**Searching crystals that contain germanium for a target volume per atom**

This search covers 13 crystals that contain germanium. The goal is a volume per atom of 19.37 Å³, within 0.40 Å³. Each candidate is calculated in turn with MACE-MPA-0 in MACE 0.3.16.

For every candidate, the mean atomic mass is already available. The list follows.

| candidate | structure | mean atomic mass (u) |
|---|---|---|
| Si3Ge2C | P3m1 | 40 |
| Si3Ge3N8 | P-6 | 30 |
| Cu12SiGeSn2 | Fmm2 | 69 |
| MnGe | P2_13 | 64 |
| Lu4GeSnTe2 | I-4 | 143 |
| HfTiSi2Ge2 | C2 | 71 |
| SiGeSn2O8 | P-1 | 39 |
| Zr2Ti2SiGe | P4mm | 63 |
| Si3GeO8 | Pmm2 | 24 |
| HfTiSi3Ge | C2 | 64 |
| Si2GeSn3N8 | Pm | 43 |
| SiGe5N8 | Pm | 36 |
| CoNiSiGe | Pm | 55 |

For crystals that contain germanium, earlier data link mean atomic mass and volume per atom. A higher mean atomic mass mostly comes with a larger volume per atom. The search follows this link. The first candidate is Lu4GeSnTe2. Its volume per atom comes out as 37.74 Å³. The value exceeds the target. The search moves to a lower mean atomic mass. MnGe has 64 u and gives 13.44 Å³. The linear estimate for the mean atomic mass is about 83 u. Of the remaining crystals, HfTiSi2Ge2 is closest, at 71 u. The value is 16.00 Å³. Result: none found. The mean atomic mass sought lies between 71 u and 143 u, judging by the search rule and the data gathered. Every candidate inside that window has already been tried. The best result belongs to HfTiSi2Ge2, at 16.00 Å³.